The task was to find the biaxial strain in the (0001) plane at which the mean nearest-neighbour distance of YNb3C3 (P-6m2) reached 2.1239 Å, within 0.0040 Å. This was determined with PBE calculations in VASP. Runs were possible only at -3, -1.5, 0, +1.5 and +3 %.

A first calculation at 0 % returned 2.1318 Å. It was known that stretching a crystal usually moves its atoms apart. As the current value was too high, the search moved to -3 %, which gave 2.0964 Å. With the target between the values at -3 % and 0 %, -1.5 % was chosen next, giving 2.1142 Å. The search was closed with no setting inside the tolerance. Results for -1.5 % and 0 %, which were neighbours in the available set, lay on either side of 2.1239 Å. 0 % gave the closer value, 2.1318 Å. A straight-line fit between them reached the target at approximately -0.7 %.